**Search among silver vacancies for a target defect formation energy**

This search goes through 11 silver vacancies to find a defect formation energy of 0.85 eV within 0.03 eV. The calculations use PET-OMAD-S in UPET 0.3.1, one candidate at a time. Previous calculations give the maximum shift of a host atom of all candidates. They are shown in the following table.

| candidate | crystal structure | defect | max. shift of a host atom (Å) |
|---|---|---|---|
| In4CuAg | I422 | Ag vacancy, cell of 23 atoms | 0.138 |
| Ag | fcc | Ag vacancy, cell of 26 atoms | 0.029 |
| InAgAu3 | P3m1 | Ag vacancy, cell of 29 atoms | 0.215 |
| LaAgSb2 | P4/nmm | Ag vacancy, cell of 31 atoms | 0.083 |
| MgAgSb | P4/nmm | Ag vacancy, cell of 23 atoms | 0.129 |
| CdAg3 | P6_3/mmc | Ag vacancy, cell of 23 atoms | 0.088 |
| AgPt3 | Cmmm | Ag vacancy, +0.5% biaxial strain in the (110) plane, cell of 31 atoms | 0.071 |
| MgAg | R-3m | Ag vacancy, cell of 31 atoms | 0.081 |
| TiAg | P4/nmm | Ag vacancy, cell of 31 atoms | 0.065 |
| Cu3Ag | Cu3Au type | Ag vacancy, cell of 31 atoms | 0.074 |
| LiAg2 | P2/m | Ag vacancy (next to 10 Ag and 2 Li), cell of 23 atoms | 0.062 |

We rely on a trend found in earlier results for silver vacancies. A larger maximum shift of a host atom there mostly comes with a lower defect formation energy. This trend informs which candidate to try. The search starts with the Ag vacancy in In4CuAg, which gives 0.38 eV. This result is too low, so the next candidate should have a smaller maximum shift of a host atom. It is the Ag vacancy in LiAg2, with a maximum shift of a host atom of 0.062 Å, and gives 0.87 eV. The crystal therefore meets the target. No further candidates were examined.